Matching a given bulk modulus among crystals of space group R3m

The aim is to find which of 12 crystals of space group R3m has a bulk modulus of 126 GPa, within 4 GPa. The bulk modulus is calculated for one candidate at a time with PBE+D3(BJ) in SIESTA. For each candidate, the mean nearest-neighbour distance has been determined in earlier calculations:

| candidate | mean nearest-neighbour distance (Å) |
|---|---|
| Mg2AsCl | 2.55 |
| AlInBiAs | 2.59 |
| Mg2PCl | 2.48 |
| Al2AsP | 2.40 |
| BiSbSe3 | 2.89 |
| In5As4P | 2.63 |
| MgGeN2 | 1.90 |
| MgSnN2 | 2.07 |
| GaIn4Sb3P2 | 2.64 |
| LuTlPI | 2.87 |
| InBSbP | 2.20 |
| MgSiN2 | 1.79 |

Among crystals of space group R3m, earlier calculations indicate that those with a larger mean nearest-neighbour distance generally have a lower bulk modulus, and the selection was made on this basis.

The first candidate is InBSbP, with a calculated bulk modulus of 75 GPa. The result lies below the target, so MgSiN2, whose mean nearest-neighbour distance is smaller at 1.79 Å, is calculated next. It yields 151 GPa. A linear estimate based on the two most recent results suggests a mean nearest-neighbour distance near 1.92 Å. Calculated next is MgGeN2, the nearest remaining at 1.90 Å, giving 125 GPa. As the result lies within the tolerance, the search ended with this crystal.